**Screening crystals of the CdI2 type for a target density of states near the Fermi level**

The question is which of 11 crystals of the CdI2 type has a density of states near the Fermi level of 0.206 states/eV per atom, within 0.020 states/eV per atom. The density of states near the Fermi level is calculated for one candidate at a time with optB88-vdW in CP2K 2026.2.

Each candidate's mean atomic mass, known beforehand, appears in the table below.

| candidate | mean atomic mass (u) |
|---|---|
| RuSe2 | 86.34 |
| TaS2 | 81.69 |
| Hf2C | 123.00 |
| GeSe2 | 76.86 |
| LiAu2 | 133.63 |
| HfTe2 | 144.56 |
| TaSe2 | 112.96 |
| Ta2C | 124.64 |
| Ti2C | 35.91 |
| WMo2 | 125.25 |
| Zr2C | 64.82 |

In earlier results for crystals of the CdI2 type, the density of states near the Fermi level is mostly lower where the mean atomic mass is higher. This is used to choose the next candidate.

A first calculation, for Zr2C, yields a density of states near the Fermi level of 0.725 states/eV per atom.

Too high. Next comes TaSe2, whose mean atomic mass is higher, at 112.96 u, and its result is 0.567 states/eV per atom.

The value lies above the target, so the search turns to a higher mean atomic mass and takes HfTe2, at 144.56 u. This gives 0.208 states/eV per atom.

Thus the crystal being looked for is found after three runs.